Finding a crystal with a given formation energy among crystals that contain cadmium

The aim was to find, among 9 crystals that contain cadmium, a crystal with a formation energy of −0.76 eV/atom within 0.02 eV/atom. Calculations used PBEsol in VASP, one candidate after another. The table gives the mean atomic mass, known beforehand for all candidates.

\begin{tabular}{lrr}
\hline
candidate & structure & mean atomic mass (u) \\
\hline
CdHgTeS & Pmm2 & 118.16 \\
CdS & P3m1 & 72.23 \\
LuVCd & Fmm2 & 112.77 \\
MnZnCd2Te4 & Cm & 106.94 \\
TlCd2AgSe4 & I-42m & 106.62 \\
Cd3TeSe2 & P6\_3mc & 103.80 \\
MgZn2CdSe4 & Pm & 72.92 \\
Cd2TeSe & R3m & 107.85 \\
Cd2MoSiO7 & Cm & 41.90 \\
\hline
\end{tabular}

We guided the choice by a trend seen in earlier results for crystals that contain cadmium. Those with a higher mean atomic mass mostly show a higher formation energy.

LuVCd was calculated first. It gives 0.14 eV/atom. The value is too high. The next candidate, MgZn2CdSe4, has a lower mean atomic mass of 72.92 u and gives −0.76 eV/atom. It is therefore the crystal we were looking for. The search took two runs.